**Locating a crystal with a given density among crystals that contain nickel**

Here, 14 crystals that contain nickel are candidates. One of them should have a density of 7.88 g/cm³, within 0.20 g/cm³. The candidates are calculated one by one with PBEsol, using GPAW. The table below gives the known mean atomic mass of every candidate.

\begin{tabular}{lrr}
\hline
candidate & structure & mean atomic mass (u) \\
\hline
FeNiPtIr & P2/m & 125 \\
Al7Co3Ni2Pt2 & P2/m & 62 \\
In2NiSn & Heusler & 102 \\
Al8NiRhIr2 & C222 & 63 \\
Ni4Ag5Sn3 & P3m1 & 94 \\
Al2NiRu & Heusler & 53 \\
Al2NiCu4Ag & R3m & 59 \\
Ni2AsI & R3m & 80 \\
NiRuMo6 & Pm-3 & 92 \\
CoNiCu2 & P3m1 & 61 \\
SrVNiAs2 & I-4m2 & 69 \\
NiRhRu2 & P3m1 & 91 \\
CsNaNiF4 & I4mm & 42 \\
Al4NiHg & R-3m & 61 \\
\hline
\end{tabular}

It has been found for crystals that contain nickel that, where the mean atomic mass is higher, the density is mostly higher as well. This guides the search.

The first candidate is Al7Co3Ni2Pt2. Its density comes out as 8.37 g/cm³. The result is too high. A lower mean atomic mass is therefore sought. Al2NiCu4Ag is chosen (59 u), and it gives 7.82 g/cm³. With this crystal, the search is complete after two runs.